Search over 12 crystals that contain phosphorus. Target Debye temperature: 679 K within 10 K. Each candidate is a separate PET-OMat-S calculation in UPET. Candidates and their known mean atomic mass:

| candidate | structure | mean atomic mass (u) |
|---|---|---|
| AlGa2InAsP3 | Pm | 56.1 |
| Ca2SnPI3 | P4/mmm | 87.2 |
| Nb4AsP3 | Pmm2 | 67.4 |
| Al2PN | P-4m2 | 24.7 |
| Mg3P2 | P-3m1 | 27.0 |
| Ni2Sb2PCl | P2_1 | 71.2 |
| Al2In4As5P | P1 | 76.6 |
| CaCoPdP2 | I-4m2 | 53.5 |
| Ga2InP3 | I-4m2 | 57.9 |
| In6AsP5 | P3m1 | 76.6 |
| AlGaPN | Pmc2_1 | 35.4 |
| TaCrP2 | Imm2 | 73.7 |

Among crystals that contain phosphorus, a higher mean atomic mass mostly goes with a lower Debye temperature. This is known from earlier results. The search uses it to pick candidates.

The first candidate is Ni2Sb2PCl. Its Debye temperature comes out as 280 K.

The value is too low, so the search moves to a lower mean atomic mass. Mg3P2 has 27.0 u, and its result is 420 K.

That is too low. Next comes a crystal with a lower mean atomic mass: Al2PN, at 24.7 u. It gives 674 K.

This crystal fits. The search is complete after three runs.